The aim was to find the strain along [1-100] under uniaxial stress at which the uniaxial stress of FeNi2Pt (P-6m2) came to -1.940 GPa, within 0.500 GPa. The runs used MACE-MPA-0 in MACE 0.3.16. Only a fixed set of settings was available for the simulations: -2.4, -1.2, +1.2 and +2.4 %.

The initial run was made at +1.2 % and gave 2.146 GPa. With the current value too high, the search drew on a basic fact: more stretching needs more tensile stress. Following it, the next run was made at -1.2 % and gave -2.180 GPa. With that, the target of -1.940 GPa was met, and the search stopped.